Search over biaxial strain in the (010) plane for ZrTiN2 (Cmmm): the in-plane stress should come to -5.6 GPa within 0.5 GPa. Calculations: PBEsol, Quantum ESPRESSO. Only the settings -1, -0.5, +0.5 and +1 % are open for runs.

Initial setting +0.5 % gives 2.6 GPa. So far the result is too high. Because more stretching needs more tensile stress, the search moves to -0.5 %. The result there is -2.8 GPa. The last two points put the target near -1.02 % on a straight line. Run at -1 %, the nearest available, gives -5.6 GPa. This meets the target within the tolerance, and no further runs are needed.

All runs described above are listed below in the order in which they were made.

| strain (%) | in-plane stress (GPa) |
|---|---|
| 0.5 | 2.6 |
| -0.5 | -2.8 |
| -1 | -5.6 |